Which of the 11 films that contain indium has a surface energy of 1.51 J/m², give or take 0.06 J/m²? I checked one candidate at a time with r2SCAN calculations in VASP. Earlier calculations already give the mean nearest-neighbour distance of every candidate, listed below.

<table>
<tr><th>candidate</th><th>crystal structure</th><th>film</th><th>mean nearest-neighbour distance (Å)</th></tr>
<tr><td>In2O3(010)</td><td>Pbcn</td><td>5.5 Å</td><td>2.08</td></tr>
<tr><td>InAg2Au(11-20)</td><td>P3m1</td><td>9.0 Å</td><td>2.80</td></tr>
<tr><td>GaIn3Te2Se2(100)</td><td>C2</td><td>8.2 Å</td><td>2.63</td></tr>
<tr><td>Ga2In2SbAs3(010)</td><td>Cm</td><td>8.4 Å</td><td>2.53</td></tr>
<tr><td>MgInBr3(001)</td><td>Pnma</td><td>15.1 Å</td><td>2.74</td></tr>
<tr><td>GaIn2AsP2(010)</td><td>Imm2</td><td>12.3 Å</td><td>2.44</td></tr>
<tr><td>ScInN2(010)</td><td>Pmmn</td><td>9.2 Å</td><td>2.25</td></tr>
<tr><td>InCd2CuS4(100)</td><td>I-42m</td><td>5.6 Å</td><td>2.39</td></tr>
<tr><td>InAs(110)</td><td>zinc blende</td><td>12.9 Å</td><td>2.63</td></tr>
<tr><td>Sc2InNi2(100)</td><td>P4/mbm</td><td>3.5 Å</td><td>2.48</td></tr>
<tr><td>Ga3In2Sb5(100)</td><td>Imm2</td><td>8.9 Å</td><td>2.69</td></tr>
</table>

Among films that contain indium, a larger mean nearest-neighbour distance has mostly gone with a lower surface energy in earlier results. That steered which candidate I picked next.

InAs(110) came first and gave 0.57 J/m².

To bring the value up, I chose ScInN2(010), with a smaller mean nearest-neighbour distance of 2.25 Å, and it gave 1.10 J/m².

The value was below the target. Going to a smaller mean nearest-neighbour distance meant In2O3(010), at 2.08 Å, which gave 1.51 J/m².

That puts it within the tolerance, so I stopped the search with this crystal.